The aim was to find, among 11 crystals of space group Pmmm, one whose volume per atom is 11.5 Å³ to within 0.3 Å³, calculating candidates one after another with PBE in VASP.

The mean atomic mass, already known for every candidate, is listed below.

| candidate | mean atomic mass (u) |
|---|---|
| HfTiO4 | 48.39 |
| Ni3Pt3Si2 | 102.19 |
| Cs2Sn2Br3Cl3 | 84.93 |
| AlIn3AsN3 | 61.05 |
| TaCoRhRu | 110.97 |
| NbVSi2 | 50.00 |
| BaSrTiSnO6 | 48.75 |
| Fe2PdRu | 79.80 |
| TaV3O8 | 38.48 |
| ZrHfGe2 | 103.74 |
| HfTi2V2Si3 | 57.55 |

For crystals of space group Pmmm, earlier results show a larger volume per atom mostly where the mean atomic mass is higher, so this trend guides the search.

The first candidate is AlIn3AsN3, whose volume per atom comes out as 15.2 Å³.

This is too high, so we turned to a crystal with a lower mean atomic mass: HfTiO4, whose mean atomic mass is 48.39 u, gives 11.7 Å³.

With this the target of 11.5 Å³ is met within the tolerance, and this crystal is the answer.